# Tuning the longitudinal speed of sound of NbCoGe (half-Heusler) by changing the share of Ge replaced by Si

We searched for the share of Ge replaced by Si at which NbCoGe (half-Heusler) had a longitudinal speed of sound of 7.002 km/s, allowing a deviation of 0.040 km/s. All runs used PBEsol in GPAW. We restricted ourselves to 0, 25, 50, 75 and 100 %, because no calculations could be carried out at any other setting.

As a starting point we chose 100 %. The result was 7.260 km/s.

We had started at one end of the range, and the result there was already too high. Because no setting lay further out on that side, the search could only continue in the other direction. The next run used 75 % and returned 7.026 km/s.

The value lay within the tolerance, and the search was complete after two runs.